Which of 9 point defects in crystals that contain scandium has a substitution energy of 3.671 eV, within 0.040 eV? We calculate the substitution energy one candidate at a time with r2SCAN+SOC in the unnamed code. Below, each candidate is listed with its distance to the site's neighbours from earlier calculations.

```
candidate  crystal structure                      defect  mean distance to neighbours (Å)
Sc2AlSi2              P4/mbm  Ge-doped, cell of 30 atoms                           2.6590
Sc2SeO2               I4/mmm  Cl-doped, cell of 25 atoms                           3.3363
ScAl2            cubic Laves  Hf-doped, cell of 24 atoms                           3.1437
Sc5Ge3              P6_3/mcm  Hf-doped, cell of 32 atoms                           2.8652
Sc                       fcc  Hf-doped, cell of 27 atoms                           3.2183
Sc7P3                 P6_3mc  Nb-doped, cell of 40 atoms                           2.6541
Sc4C3                  I-43d   Y-doped, cell of 56 atoms                           2.3818
Sc9ZrIn2              P4/mmm   Y-doped, cell of 24 atoms                           3.2608
ScN                rock salt  Ca-doped, cell of 54 atoms                           2.3561
```

Guiding the search is a trend seen earlier in point defects in crystals that contain scandium, whose members with a larger distance to the site's neighbours mostly show a lower substitution energy.

For Y-doped Sc9ZrIn2, the first candidate, the result is 0.322 eV. The value lies below the target. Next is Ca-doped ScN, whose distance to the site's neighbours of 2.3561 Å is smaller, and it gives 3.674 eV. With this result, the crystal that was looked for is found after two runs.